Among 14 crystals that contain indium, a crystal with a Young's modulus of 170.3 GPa is sought, within a tolerance of 5.0 GPa. Each candidate is calculated in turn, with PET-MAD-S 1.6 in UPET 0.3.1. Earlier calculations provide the mean nearest-neighbour distance for every candidate, as given in the following table.

```
candidate   structure  mean nearest-neighbour distance (Å)
AlGaIn4N6        P3m1                                 2.03
InP         rock salt                                 2.75
InBAsP          P-4m2                                 2.26
AlInP2            R3m                                 2.41
GaIn3N4         P-43m                                 2.04
AlInBiAs         P3m1                                 2.58
ScInN2         P4/nmm                                 2.24
InCuO2       P6_3/mmc                                 1.92
GaIn3P4            Cm                                 2.46
Ga3In2As5          C2                                 2.49
Al2InF9         P-3m1                                 1.82
Al2GaInSe6         R3                                 2.56
Al2In3P5         Imm2                                 2.43
In2TeSe          R-3m                                 3.00
```

Previous results for crystals that contain indium point to an opposing tendency, namely that a larger mean nearest-neighbour distance mostly accompanies a lower Young's modulus. This informs the choice.

1. Starting with GaIn3P4, the result was 88.6 GPa.
2. Too low. Following the rule of thumb, GaIn3N4 was chosen next for its smaller mean nearest-neighbour distance of 2.04 Å, and it gave 170.0 GPa.

This identifies the crystal in question, and no further candidates were examined.